Suppose we need ZrSnPb2O6 (Fm-3m) with a mean nearest-neighbour distance of 2.192 Å, within 0.002 Å. Which pressure achieves this? Calculations with PBEsol in GPAW 26.7.0 will tell. Calculations are available only at the following settings: 0, 2.5, 5 and 7.5 GPa.

The first run, at 0 GPa, gives 2.212 Å.

Recall that pressure usually brings the atoms closer together. The value so far being too high, the next run takes 5 GPa, and the result is 2.191 Å.

This is within the tolerance, so the search ends.